This entry records a search among 11 crystals that contain cadmium for a density of 4.98 g/cm³, within 0.20 g/cm³. I run LDA in SIESTA 5.4.2 for one candidate at a time. Each candidate is listed with its mean atomic mass, known beforehand.

```
candidate                  mean atomic mass (u)
CdPb5Se2S4 (Amm2)                           120
Cd3HgO4 (Pm-3m)                              75
CdTe (rock salt)                            120
CdSnO3 (R-3)                                 56
CdTiO3 (cubic perovskite)                    42
ZnAl4CdO8 (F-43m)                            30
Zn3CdTe2SeS (P3m1)                           84
BaCd2P2 (P-3m1)                              85
CdHgSeS (Pmm2)                              106
CdHgO2 (P4/mmm)                              86
CdS (P6_3mc)                                 72
```

I rely on a trend seen in earlier results for crystals that contain cadmium: those with a higher mean atomic mass mostly have a higher density.

1. The first candidate is CdHgSeS, and its density comes out as 6.66 g/cm³.
2. The result is too high. Next is Zn3CdTe2SeS, whose mean atomic mass is lower at 84 u, and it gives 5.52 g/cm³.
3. The last two results define a straight line that reaches the target at a mean atomic mass of about 74 u. Of the candidates not yet calculated, Cd3HgO4 (75 u) is closest, and its result is 9.72 g/cm³.
4. The result for Cd3HgO4 moved away from the target, against the rule of thumb, so the mean atomic mass is not all that counts. I continue the search. To bring the value down I go to a lower mean atomic mass: ZnAl4CdO8 at 30 u gives 5.01 g/cm³.

This is the crystal I was looking for.